# A search for a set elastic constant C33 across crystals that contain titanium

We calculate the elastic constant C33 of 12 crystals that contain titanium one by one with PBEsol in the unnamed code until one lands within 10.00 GPa of 342.21 GPa.

The table below lists the volume per atom of each candidate from earlier calculations.

\begin{tabular}{lr}
\hline
candidate & volume per atom (Å³) \\
\hline
TiTa3Al2C2 (P3m1) & 14.0 \\
TiAl2W (P4/mmm) & 15.4 \\
Ti4Al3 (P6\_3/m) & 16.0 \\
Ti2V2Si4As3P (I4mm) & 14.4 \\
Ti2TaC2N (P-3m1) & 10.1 \\
Ti2AlCu (P4/mmm) & 14.6 \\
TiV2N (P4/nmm) & 11.4 \\
TiWN (P4/nmm) & 11.7 \\
TiTaAlW (P4mm) & 16.1 \\
TiMo2N (P4/nmm) & 12.5 \\
TiAl2W3C2 (P3m1) & 13.1 \\
TiV2CN2 (P-6m2) & 9.0 \\
\hline
\end{tabular}

Earlier results for crystals that contain titanium show that a larger volume per atom mostly goes with a lower elastic constant C33. This guides the choice of the next candidate.

1. Starting with TiMo2N, we obtain 509.27 GPa.
2. To bring the value down, we pick a crystal with a larger volume per atom, Ti2AlCu at 14.6 Å³. It gives 182.79 GPa.
3. Fitting a straight line to the last two points gives a volume per atom of roughly 13.6 Å³. Of the remaining crystals, TiTa3Al2C2 comes closest at 14.0 Å³. It yields 325.73 GPa.
4. Too low. The next choice is TiAl2W3C2, with a smaller volume per atom of 13.1 Å³, and it returns 345.44 GPa.

This crystal meets the target of 342.21 GPa, so the search ends after four runs.